A target volume per atom among crystals of three elements

We search 14 crystals of three elements for a volume per atom of 11.61 Å³. The tolerance is 0.03 Å³. Candidates are calculated one at a time with MEAM in LAMMPS.

The table gives the known mean atomic mass of each candidate:

```
candidate          mean atomic mass (u)
MnFe2Ni9 (P4/mmm)                 57.91
Mn2FeCo (P4/mmm)                  56.16
MnFe2Co2 (C2/m)                   56.90
FeCo4Ni3 (P3m1)                   58.46
Ti6AlNi (Pm-3)                    46.61
MnFe2Co9 (P4/mmm)                 58.09
MnFeNi6 (Fm-3m)                   57.87
MnFe2Ni3 (Pmma)                   57.12
MnCo3Ni (R3m)                     58.09
Fe2CoNi2 (P4/m)                   57.60
MnFeCo2 (P2/m)                    57.16
Al7Co2Ni5 (P2/m)                  42.87
MnFe5Co (Cm)                      56.16
MnFe2Co (P2/m)                    56.39
```

Earlier results for crystals of three elements show a trend. Those with a higher mean atomic mass mostly have a smaller volume per atom. We use this to guide the choice. We start with MnFe2Ni3. The result is 11.57 Å³. Too low. The next choice is MnFe2Co2, whose mean atomic mass is lower, at 56.90 u. Its result is 11.53 Å³. This goes against the rule of thumb: MnFe2Co2 lies further from the target. The mean atomic mass alone does not decide the outcome. We go on. We are below the target. We pick a crystal with a lower mean atomic mass. That is MnFe2Co, with 56.39 u, and it gives 11.63 Å³. The target was 11.61 Å³. This crystal meets it, so the search stops here.